This memo records a search for the biaxial strain in the (001) plane at which HfTiTa2Si8 (Pm) reaches a density of 7.84 g/cm³, give or take 0.01 g/cm³. All runs use PET-OMAD-S in UPET. Runs are available only at -3.6, -2.4, -1.2 and 0 %.

A first calculation at 0 % yields 7.64 g/cm³. It is known that stretching a crystal usually lowers its density. The value I have is too low, so I stepped to -1.2 % on the appropriate side and obtained 7.74 g/cm³. From the last two runs, a linear estimate points to about -2.4 %, so I chose -2.4 % as the nearest available setting. It gives 7.84 g/cm³. This is close enough to the target of 7.84 g/cm³, and the search ends after three runs.